This workflow looks for the pressure that brings the minimum direct gap of AlB3N4 (Pmm2) to 2.513 eV, allowing a deviation of 0.010 eV, and answers the question with LDA calculations in CP2K. Calculations are limited to a fixed set of settings, namely 0, 1, 2, 3 and 4 GPa.

The first run, at 0 GPa, gives 2.818 eV. With the starting setting at the edge of what is available and its result above the target, the search can only proceed in one direction. It moves to 2 GPa, where the calculation returns 2.614 eV.

A linear estimate based on the last two runs gives about 3.0 GPa, and the run at the nearest available setting, 3 GPa, results in 2.539 eV. The value approached the target but did not reach it, so the next run is made further along, at 4 GPa, giving 2.473 eV. Because the results for the neighbouring settings 3 GPa and 4 GPa bracket the target of 2.513 eV without either lying within the tolerance, no setting is selected. The nearer one is 3 GPa, which gives 2.539 eV. A straight line through both results meets the target at approximately 3.4 GPa.